Target band gap: a search among crystals that contain phosphorus

Candidates: 9 crystals that contain phosphorus. Wanted: a band gap of 1.70 eV, tolerance 0.08 eV. The band gap is computed candidate by candidate with HSE06 in VASP. Geometry relaxation was done separately, using PBE. The table lists the mean atomic mass of all candidates, known beforehand.

| candidate | mean atomic mass (u) |
|---|---|
| Li4Zn4As3P (P-43m) | 45.4 |
| Li2Zn2AsP (P-4m2) | 41.8 |
| GaIn5P6 (Pm) | 69.1 |
| Ga3PO7 (R3m) | 32.0 |
| Al2Ga3As4P (R3m) | 59.4 |
| Au3Bi2PS6 (P-3m1) | 102.7 |
| AlIn2P3 (I-4m2) | 58.3 |
| CuP2 (P2_1/c) | 41.8 |
| Li2TaPO6 (P4/m) | 32.2 |

Earlier results for crystals that contain phosphorus show a trend. Those with a higher mean atomic mass mostly have a smaller band gap. This guides the choice of the next candidate.

The first candidate is GaIn5P6. Its band gap comes out as 1.33 eV. The value is too low, so the search moves to a lower mean atomic mass. Al2Ga3As4P has 59.4 u, and its result is 1.73 eV. This is the crystal the search was for. The search ends.